# Finding the pressure that gives B2PN (P3m1) the wanted lattice parameter a

The goal is a lattice parameter a of 2.888 Å for B2PN (P3m1), with a tolerance of 0.001 Å, and the setting we vary is the pressure. Each run is a PET-OMat-S calculation in UPET 0.3.1. We can only run the calculation at a fixed set of settings, namely 0, 1.5, 3 and 4.5 GPa.

Our first setting is 4.5 GPa, and it gives 2.866 Å. The current value is too low. It is known that pressure usually shortens the lattice parameters. Following that, the next setting is 1.5 GPa, with a result of 2.881 Å. If we draw a straight line through the last two runs, it reaches the target at about 0.1 GPa. The nearest setting we can use is 0 GPa, and that gives 2.888 Å. This is close enough to the target of 2.888 Å, and we can stop.